Which of 10 crystals of space group P222_1 comes to a density of 6.5 g/cm³, within 0.1 g/cm³, is found by calculating the candidates one after another with r2SCAN in VASP 6.6.1.

The following table shows the mean atomic mass of each candidate, a property available before the search begins.

| candidate | mean atomic mass (u) |
|---|---|
| AlGaAg2S4 | 55 |
| Mg4HfTiSe8 | 68 |
| CdHgSeS | 106 |
| Mg4HfTiO8 | 32 |
| ScInAu2S4 | 85 |
| CaMgPb2P4 | 75 |
| MgCdGe2As4 | 73 |
| Mg4HfTiS8 | 41 |
| TiSnS4 | 49 |
| ScInCu2S4 | 52 |

In earlier results for crystals of space group P222_1, the mean atomic mass and the density have mostly risen together, so that a higher mean atomic mass meant a higher density. The search follows this trend.

For ScInAu2S4, tried first, the density is 5.8 g/cm³. Too low, so we move to a higher mean atomic mass. The choice is CdHgSeS, whose mean atomic mass is 106 u, and its result is 6.4 g/cm³. The target of 6.5 g/cm³ has now been reached closely enough, and this crystal ends the search after two runs.